Which biaxial strain in the (0001) plane gives the wanted band gap for BN (P6_3/mmc)

This search looks for the biaxial strain in the (0001) plane that gives BN (P6_3/mmc) a band gap of 4.966 eV. The tolerance is 0.010 eV. Each run uses G0W0@PBE in ABINIT 10.8.3. Before these calculations, the structures had been relaxed with rev-vdW-DF2. Only -0.75, 0, +0.75 and +1.5 % can be used. Other settings are not available for runs.

The first run is at 0 %. It gives 4.874 eV.
The value is below the target. One run does not show which way to go. So a second run is made at +0.75 %, giving 4.786 eV.
The last two runs suggest, on a straight line, a setting of about −0.78 %. The nearest available one is −0.75 %. At −0.75 %, the value is 4.962 eV.
The result meets the target of 4.966 eV within the tolerance. The search stops after three runs.